The task is to find which of 11 crystals that contain fluorine has a minimum direct gap of 7.3 eV, within 0.2 eV. The minimum direct gap is calculated for one candidate at a time with PBE in Quantum ESPRESSO. For each candidate, the formation energy is already known from earlier calculations:

```json
[
  {"candidate": "Cs2SiF6 (Fm-3m)", "formation energy (eV/atom)": -3.159},
  {"candidate": "K2TiF6 (P-3m1)", "formation energy (eV/atom)": -3.264},
  {"candidate": "LuF3 (P-3c1)", "formation energy (eV/atom)": -4.107},
  {"candidate": "Li4AgF5 (I4/mmm)", "formation energy (eV/atom)": -2.434},
  {"candidate": "NaBF4 (Cmcm)", "formation energy (eV/atom)": -2.940},
  {"candidate": "NaSbF4 (R-3m)", "formation energy (eV/atom)": -2.398},
  {"candidate": "BaZnNF (P4/nmm)", "formation energy (eV/atom)": -1.455},
  {"candidate": "Li2ClF (P4/mmm)", "formation energy (eV/atom)": -2.256},
  {"candidate": "LiSbF4 (R-3m)", "formation energy (eV/atom)": -2.352},
  {"candidate": "Cd2SnF6 (I4/mmm)", "formation energy (eV/atom)": -2.181},
  {"candidate": "K4LiAlF8 (C2/m)", "formation energy (eV/atom)": -3.032}
]
```

Among crystals that contain fluorine, a higher formation energy mostly goes with a smaller minimum direct gap, according to earlier results. This guides the choice of candidates.

Calculation of Cd2SnF6 comes first and gives 2.8 eV.

Since the value is below the target, a crystal with a lower formation energy is chosen next. This is K2TiF6, at −3.264 eV/atom, and it gives 4.8 eV.

With the value too low, LuF3 follows, with a lower formation energy of −4.107 eV/atom. It yields 7.4 eV.

The target is met by LuF3, at 7.4 eV, after three runs.